Finding the strain along [100] under uniaxial stress at which Ta2Nb2CN3 (Cm) reaches a given volume per atom

Our task is to locate the strain along [100] under uniaxial stress that brings the volume per atom of Ta2Nb2CN3 (Cm) to 11.06 Å³, within 0.01 Å³, by means of PBE calculations in VASP. Calculations are available only at the following settings: -1.5, 0, +1.5 and +3 %.

A first calculation at 0 % gives a value of 10.97 Å³.

We know from physics that stretching a crystal usually gives it more volume. With the present value too low, the appropriate next setting is +3 %, and the calculation there gives 11.08 Å³.

The results at 0 % and +3 % lie on either side of the target, so we choose +1.5 %, which lies between them. This gives 11.03 Å³.

No available setting meets the target of 11.06 Å³. It lies between the results for the neighbouring settings +1.5 % and +3 %, but both fall outside the tolerance. The nearest result is that for +3 %, namely 11.08 Å³, and linear interpolation places the target at about +2.4 %.